Value of pressure giving a required maximum atomic spin moment for MnFeNiO4 (Imma)

Runs with PBEsol in VASP 6.6.1 determine at which pressure the maximum atomic spin moment of MnFeNiO4 (Imma) comes to 3.376 μB, within 0.004 μB. The available settings are limited to 0, 2.5, 5 and 7.5 GPa.

The first run, at 0 GPa, gives 3.402 μB.

Because the first run, at the end of the range, already came out too high, the search moves to the remaining side and continues with 5 GPa: 3.347 μB.

A linear estimate through the last two results gives about 2.4 GPa. Nearest available is 2.5 GPa: 3.374 μB.

This meets the target within the tolerance. The search ends after three runs.